I wanted to find out which of 9 crystals of space group Cmce had a formation energy of −0.510 eV/atom, within 0.060 eV/atom. The candidates were calculated one at a time with PBEsol in GPAW.

The following table gives the volume per atom of the candidates, which had been calculated earlier.

```
candidate    volume per atom (Å³)
WBi2O6                      13.36
Ba2PtH6                     13.81
MgHfO3                      12.03
Cu3AgO2                     13.91
CoSi2                       12.28
Rb2CuBr2Cl2                 29.37
Ag2AuBi2                    22.61
CoGe2                       14.06
Na2Te3                      30.26
```

The choice was guided by earlier results for crystals of space group Cmce, in which a larger volume per atom was mostly found together with a higher formation energy.

The first calculation was for Rb2CuBr2Cl2, and the result was −1.353 eV/atom. Since the result was below the target, I moved to a larger volume per atom and took Na2Te3 (30.26 Å³). This gave −0.524 eV/atom. This matched the target of −0.510 eV/atom, and the search was stopped.